The mean nearest-neighbour distance of NbAl4Ag2Mo (Pmm2) as a function of biaxial strain in the (100) plane, and where it hits the target

We look for the biaxial strain in the (100) plane that brings the mean nearest-neighbour distance of NbAl4Ag2Mo (Pmm2) to 2.729 Å, within 0.001 Å, calculating each setting with PBEsol in VASP 6.6.1. Only the settings -2.4, -1.6, -0.8 and 0 % are available, so the search is limited to these values.

At −0.8 %, the first result is 2.737 Å. The value so far is too high. Since stretching a crystal usually moves its atoms apart, we move to −2.4 %, which gives 2.722 Å. From the last two runs, a linear estimate points to −1.65 %. Rounding to the nearest available setting, we run at −1.6 % and obtain 2.730 Å. This meets the target of 2.729 Å within the tolerance. The search is complete.